Search for a target maximum zone-centre phonon frequency without LO shift among crystals that contain magnesium

For 11 crystals that contain magnesium, the question is which one reaches a maximum zone-centre phonon frequency without LO shift of 535.6 cm⁻¹ within 20.0 cm⁻¹. One candidate after another is calculated with SevenNet-l3i5, using SevenNet 0.13.0. Each candidate's bulk modulus, from earlier calculations, appears in the table below.

| candidate | structure | bulk modulus (GPa) |
|---|---|---|
| MgZn4Se5 | R3m | 54 |
| MgPbSeS | P4/mmm | 58 |
| Mg2Pt | P6_222 | 77 |
| MgSnN2 | P3m1 | 106 |
| Mg4Hf2SiGeN8 | P1 | 141 |
| Mg3Cd2Te3Se2 | Cm | 35 |
| MgCd5Se3S3 | P3m1 | 49 |
| Mg2ZnCdO4 | R3m | 150 |
| MgBe3O4 | P3m1 | 171 |
| Mg3ZnSe4 | Pm-3m | 67 |
| MgSnP2 | P3m1 | 49 |

Guided by earlier results for crystals that contain magnesium, in which a higher bulk modulus mostly came with a higher maximum zone-centre phonon frequency without LO shift, the search picks its candidates accordingly.

Calculation begins with MgBe3O4, which gives 1032.3 cm⁻¹. A lower bulk modulus is needed after this high result, and Mg2Pt, at 77 GPa, is calculated next, giving 260.7 cm⁻¹. The last two results, on a straight line, point to a bulk modulus near 110 GPa. Among the candidates not yet calculated, MgSnN2 (106 GPa) lies nearest and gives 599.4 cm⁻¹. The search ended without a match. Based on the results gathered and the rule that guided the search, the wanted crystal was expected to have a bulk modulus between 77 GPa and 106 GPa, yet none of the untried candidates fell within that range. The closest result was that of MgSnN2, at 599.4 cm⁻¹.